Finding the pressure that gives TiH2 (fluorite) the wanted mean nearest-neighbour distance

We want the pressure at which TiH2 (fluorite) has a mean nearest-neighbour distance of 1.908 Å, within 0.001 Å. The calculations for this are done with PBE in Quantum ESPRESSO 7.5. We can only run the calculations at the following settings: 0, 1.5, 3 and 4.5 GPa. Values in between are not available.

The calculation at 3 GPa comes first and gives 1.902 Å.

The value so far is too low. Since pressure usually brings the atoms closer together, the next run uses 1.5 GPa, and it gives 1.908 Å.

That is close enough to the target of 1.908 Å, so the search stops here after two runs.